The pressure at which NiPtSi (half-Heusler) reaches the target density

The aim is to find the pressure at which NiPtSi (half-Heusler) has a density of 10.56 g/cm³, to within 0.05 g/cm³. Each run uses PET-OMat-S in UPET. Only the settings 0, 5, 10, 15 and 20 GPa can be computed.

Starting at 5 GPa, the calculation returns 10.89 g/cm³. It is established that pressure raises the density. With the value so far too high, the search continues at 0 GPa. The result is 10.59 g/cm³. This meets the tolerance. The search is complete.